Among 10 crystals that contain calcium, I looked for one with a formation energy of -0.9481 eV/atom (within 0.0700 eV/atom), calculating the candidates one after another with MACE-MPA-0 in MACE 0.3.16.

The table below lists the volume per atom for each candidate, taken from earlier calculations.

```
candidate          structure  volume per atom (Å³)
CaNiPCl                I-4m2                 21.27
SrCaSn2O6               Pmm2                 13.83
Ca3Zn4As4               Immm                 21.20
CaZn2TeS2               Imm2                 26.81
BaCaTa2O6              Fm-3m                 13.55
CaHfRu2O6                R32                 11.17
Ca2Ag2SbAs              Pmm2                 25.05
Ba3CaPd2O6                C2                 17.09
Ca2AsH                P4/mmm                 21.91
CaRuO3      cubic perovskite                 12.19
```

Since earlier results for crystals that contain calcium show that a larger volume per atom mostly comes with a higher formation energy, that relation is used to decide which candidate to try.

The first candidate is Ba3CaPd2O6, and its formation energy comes out at -2.0706 eV/atom.

The value falls short, so the next choice is Ca2Ag2SbAs, whose volume per atom of 25.05 Å³ is larger. Its result is -0.6501 eV/atom.

Drawing a straight line through the two most recent results suggests a volume per atom near 23.38 Å³, so the next candidate is Ca2AsH, with 21.91 Å³, which yields -0.9271 eV/atom.

Since this meets the target value -0.9481 eV/atom, the search is finished.